A survey of crystals that contain sulfur for a chosen band gap

Which of 11 crystals that contain sulfur has a band gap of 1.6 eV, within 0.1 eV? The band gap is determined for one candidate at a time with GPAW 26.7.0 using PBE0@PBE. The structures had been optimised beforehand with PBE, a different method from that of the present calculations. The mean atomic mass of every candidate is already known and is listed in the following table.

```
candidate             mean atomic mass (u)
Zn4TeS3 (Amm2)                          61
Na2ZnS2 (P2_1/c)                        35
MgAl2S4 (spinel)                        30
Cd2HgSe2S (Imm2)                       103
MgSnSeS (R3m)                           64
LiAgS (half-Heusler)                    49
Na2TaNbS6 (R3)                          51
ZnCd5Se5S (Pm)                          88
MoSO (half-Heusler)                     48
Zn2Cd2Se3S (Fmm2)                       78
SiGe2PbS5 (Cm)                          60
```

Earlier results for crystals that contain sulfur show that those with a higher mean atomic mass mostly have a smaller band gap, and this trend guided the choice of candidates.

MoSO is taken as the first candidate and yields 2.7 eV.

The value lies above the target, which points to a candidate whose mean atomic mass is higher. For Zn2Cd2Se3S, with 78 u, the result is 2.4 eV.

Too high a result leads next to Cd2HgSe2S, whose mean atomic mass of 103 u is higher, and the calculation gives 1.5 eV.

The crystal thus satisfies the requirement, and the search concluded after three runs.